The question here is at which share of V replaced by Cr the lattice parameter a of V3Si (Pm-3n) reaches 4.6509 Å, within 0.0020 Å. It is answered with r2SCAN+rVV10 calculations in the unnamed code. Calculations for this entry are available only at 0, 4.17, 8.33 and 16.67 %.

Starting at 0 %, the calculation gives 4.6681 Å.

Too high at the extreme setting, so the next run moves inward. At 8.33 % the result is 4.6500 Å. The result lies within the allowed deviation from the target, so the search ends after two runs.